## Search over biaxial strain in the (001) plane for a target mean nearest-neighbour distance in SiGe7 (Pmm2)

Our aim was to locate the biaxial strain in the (001) plane at which SiGe7 (Pmm2) has a mean nearest-neighbour distance of 2.469 Å, allowing a deviation of 0.001 Å, and we did this through a series of PBE calculations in GPAW. The calculations could only be carried out at -0.5, 0, +0.5 and +1 %, so the answer has to be read from these settings.

The search opened with a run at 0 %, which gave 2.463 Å.

Since stretching a crystal usually moves its atoms apart, and the value found so far was too low, the search shifted to +0.5 %, where the result was 2.468 Å.

The result matches the target of 2.469 Å within the tolerance, and with two runs made the search was finished.